The goal is a maximum atomic spin moment of 1.9 μB, within 0.2 μB, among 11 crystals that contain gallium. Each candidate is calculated in turn, using PBE+U in VASP. For each candidate, the volume per atom from earlier calculations is as follows.

```json
[
  {"candidate": "Eu2Ga10RuOs2 (P4/mbm)", "volume per atom (Å³)": 17.86},
  {"candidate": "KGaCoF6 (Imma)", "volume per atom (Å³)": 15.58},
  {"candidate": "GdGa4Fe9B (I4/mcm)", "volume per atom (Å³)": 13.55},
  {"candidate": "Gd6GaPt2 (Immm)", "volume per atom (Å³)": 27.10},
  {"candidate": "MgGa3CoO7 (Cmme)", "volume per atom (Å³)": 13.17},
  {"candidate": "EuGa2Fe6Ge4 (P6/mmm)", "volume per atom (Å³)": 14.33},
  {"candidate": "VZn4GaO7 (C2/c)", "volume per atom (Å³)": 11.81},
  {"candidate": "V3GaAg2O8 (C2/m)", "volume per atom (Å³)": 12.13},
  {"candidate": "RbMnGaF6 (Imma)", "volume per atom (Å³)": 16.57},
  {"candidate": "GdGa3Ru (Pm-3m)", "volume per atom (Å³)": 18.10},
  {"candidate": "Eu2Ga10Os3 (P4/mbm)", "volume per atom (Å³)": 17.80}
]
```

Among crystals that contain gallium, a larger volume per atom has mostly gone with a larger maximum atomic spin moment in earlier results, and the search uses this as a guide.

1. We start with GdGa4Fe9B, which gives 7.0 μB.
2. The value lies above the target. Next is VZn4GaO7, whose volume per atom of 11.81 Å³ is smaller, and it gives 1.9 μB.

Here the search ends, since this is the crystal that was looked for.